**Screening of crystals that contain antimony by mean nearest-neighbour distance**

One candidate at a time, optB88-vdW calculations in SIESTA are used to find which of 10 crystals that contain antimony reaches a mean nearest-neighbour distance of 2.112 Å, to within 0.040 Å. Already available for all candidates is the mean atomic mass:

| candidate | structure | mean atomic mass (u) |
|---|---|---|
| InSb | P4/mmm | 118.3 |
| Ga3SbAsP3 | Cm | 62.3 |
| TaBi2SbCl2 | P-6m2 | 131.9 |
| Sb4SeS | P-3m1 | 99.7 |
| Ni3Sn2Sb2 | C2/m | 93.9 |
| CsSbF6 | R-3 | 46.1 |
| Al3InSb4 | P-43m | 85.4 |
| Sc5InSbN5 | P3m1 | 44.3 |
| Ge2BiSb3S8 | C222 | 69.7 |
| SbO2 | C2/c | 51.3 |

Among crystals that contain antimony, earlier results indicate that a higher mean atomic mass mostly goes with a larger mean nearest-neighbour distance. The choice of candidates was guided by this. First run, Sb4SeS: mean nearest-neighbour distance 2.903 Å. Since the result is too high, CsSbF6 follows, its mean atomic mass being lower at 46.1 u. It gives 2.098 Å. This matches the target within the tolerance, and the search ends with this crystal.